Screening crystals that contain lanthanum for a wanted value of the density of states near the Fermi level

Which of 13 crystals that contain lanthanum has a density of states near the Fermi level of 1.15 states/eV per atom, within 0.03 states/eV per atom? The density of states near the Fermi level is calculated for one candidate at a time with PBEsol in VASP.

The table below summarises the mean nearest-neighbour distance for each candidate, taken from earlier calculations.

<table>
<tr><th>candidate</th><th>structure</th><th>mean nearest-neighbour distance (Å)</th></tr>
<tr><td>CsLaTiNbO6</td><td>F-43m</td><td>2.1669</td></tr>
<tr><td>LaFeRu2O6</td><td>R3</td><td>2.0335</td></tr>
<tr><td>LaZnGa</td><td>P-6m2</td><td>2.8009</td></tr>
<tr><td>LaNi4Au</td><td>P-6m2</td><td>2.5383</td></tr>
<tr><td>LaFePS</td><td>P4/nmm</td><td>2.5178</td></tr>
<tr><td>LaTiGe</td><td>P4/nmm</td><td>2.8197</td></tr>
<tr><td>SrLaNi2S6</td><td>Fm-3m</td><td>2.4358</td></tr>
<tr><td>LaInAu2</td><td>Heusler</td><td>3.0782</td></tr>
<tr><td>LaMg2</td><td>cubic Laves</td><td>3.2460</td></tr>
<tr><td>LaNbSe4</td><td>P-4m2</td><td>2.7506</td></tr>
<tr><td>BaLi4La</td><td>F-43m</td><td>3.2771</td></tr>
<tr><td>LaTiSO2</td><td>P4/mmm</td><td>2.2189</td></tr>
<tr><td>La2Ti2SeO5</td><td>P4/mmm</td><td>2.1683</td></tr>
</table>

In earlier results for crystals that contain lanthanum, those with a larger mean nearest-neighbour distance mostly also had a higher density of states near the Fermi level. This trend is used to decide which candidate to try next.

Candidate 1 is LaInAu2, giving 0.48 states/eV per atom. The value is too low. We move to a larger mean nearest-neighbour distance and take BaLi4La (3.2771 Å), which gives 1.13 states/eV per atom. That is within the tolerance, so this is the crystal the search was meant to find.